In this example, the question is at which biaxial strain in the (0001) plane the volume per atom of BN (wurtzite) reaches 6.07 Å³, within 0.03 Å³. To answer it, we run calculations with PET-MAD-S 1.6 in UPET. Before you choose, check which settings are available. The calculations exist only for -3, -1.5, 0, +1.5 and +3 %.

As a first run, we take -3 %. This gives 5.56 Å³.
So far the value is too low. Since stretching a crystal usually gives it more volume, the next setting should lie on the side this points to, so we try -1.5 %. It gives 5.72 Å³.
From the last two runs, a linear estimate puts the target at roughly +1.8 %. We take +1.5 %, the nearest available setting, and obtain 6.06 Å³.
This result is close enough to the target of 6.07 Å³, and the search stops here after three runs.